**Identification of a crystal with a specified maximum zone-centre phonon frequency without LO shift among crystals of space group P4/mmm**

A maximum zone-centre phonon frequency without LO shift of 263.8 cm⁻¹, within 20.0 cm⁻¹, is the target of this search among 11 crystals of space group P4/mmm. For each candidate, the maximum zone-centre phonon frequency without LO shift is obtained from a separate PBEsol calculation in Quantum ESPRESSO.

The following table lists the volume per atom of every candidate, as known from earlier calculations.

```
candidate  volume per atom (Å³)
Ca2MgAsN                   18.8
SrCaPBr                    27.4
TiTaAl5W                   15.6
MgZnO2                      9.5
Zr2TiTaN4                  10.9
Cd3SnSe4                   23.2
NaLiTa2O6                  12.2
Cd3SnTe4                   27.9
TaMo3                      15.8
Sc3AlN4                    10.5
Cd3SnS4                    20.6
```

Candidates are selected using a trend found in earlier results for crystals of space group P4/mmm: those with a larger volume per atom mostly have a lower maximum zone-centre phonon frequency without LO shift. A first calculation is made for Sc3AlN4, yielding 742.7 cm⁻¹. This result is above the target, so a crystal with a larger volume per atom is taken next: Cd3SnS4, whose volume per atom is 20.6 Å³. It gives 257.4 cm⁻¹. This crystal is therefore accepted as the one looked for, and the search is concluded.